The band gap of 12 crystals that contain fluorine is calculated one candidate at a time, with PBEsol in the unnamed code, until one comes within 0.090 eV of 6.021 eV.

The table below lists the formation energy of each candidate as obtained in earlier calculations.

```
candidate         formation energy (eV/atom)
CaF2 (Pnnm)                            -3.89
Li2GeF6 (P321)                         -2.76
Li6Si2SnF18 (P3)                       -3.02
Li2SiF6 (P321)                         -3.17
CaF2 (Pnma)                            -3.91
MgF2 (rutile)                          -3.54
Li2PbF6 (P321)                         -2.39
Li6SiSn2F18 (P3)                       -2.88
CaF2 (rutile)                          -3.89
CaF2 (fluorite)                        -3.96
CaF2 (P6_3/mmc)                        -3.76
Li2SnF6 (P321)                         -2.74
```

In selecting candidates, use was made of the observation that crystals that contain fluorine with a higher formation energy mostly have a smaller band gap, according to earlier results.

CaF2 (rutile) is calculated first and gives 6.833 eV. This result is too high, so a crystal with a higher formation energy is taken next: CaF2 (P6_3/mmc), with -3.76 eV/atom. It gives 6.022 eV. As the result lies within the tolerance, the search ended with this crystal.